The task is to find which of 10 crystals of space group I4/mmm that contain oxygen has an effective hole mass of 0.338 mₑ, within 0.040 mₑ. The effective hole mass is calculated for one candidate at a time with PBEsol in VASP 6.6.1.

Values of band gap for each candidate, from earlier calculations, are listed below.

| candidate | band gap (eV) |
|---|---|
| Sr2SnO4 | 2.8 |
| Rb2HgO2 | 2.1 |
| Ba4Sb2O | 0.5 |
| Sr4Ti3O10 | 1.8 |
| Ba3Y2O5F2 | 3.8 |
| Sr3Zr2O7 | 3.2 |
| Ca5Te4O | 1.0 |
| Ba8P4H2O | 0.6 |
| Sr3SeO2 | 2.1 |
| Mg3Sn2O5 | 1.0 |

For crystals of space group I4/mmm that contain oxygen, earlier results indicate that a larger band gap mostly goes with a larger effective hole mass. The next candidate is chosen on this basis.

Starting with Sr2SnO4, the result is 1.311 mₑ.

Above target. Next is Mg3Sn2O5, with a smaller band gap (1.0 eV). Result: 0.851 mₑ.

Since the value is above the target, Ba4Sb2O is chosen next for its smaller band gap of 0.5 eV. It yields 0.207 mₑ.

From a straight line through the two most recent results, the target lies at a band gap of about 0.6 eV. The next run is therefore Ba8P4H2O (band gap 0.6 eV), giving 0.331 mₑ.

This crystal is the one sought, and the search ends.